The maximum atomic spin moment of SrFeCO2 (P4/mmm) as a function of strain along [001] under uniaxial stress

This section follows a search for the strain along [001] under uniaxial stress at which the maximum atomic spin moment of SrFeCO2 (P4/mmm) equals 2.064 μB within 0.010 μB, using revTPSS in VASP 6.6.1. Before these calculations, the structures were relaxed with a different method, PBEsol. We cannot choose the setting freely, because runs are possible only at -4.5, -3, -1.5 and 0 %.

The first run, at 0 %, gives 2.165 μB. Since the first run, made at the end of the range, gave a value that was too high, every setting that could lower it lies on the same side. We take -1.5 % next and find 2.067 μB. With this value inside the tolerance, the search is complete after two runs.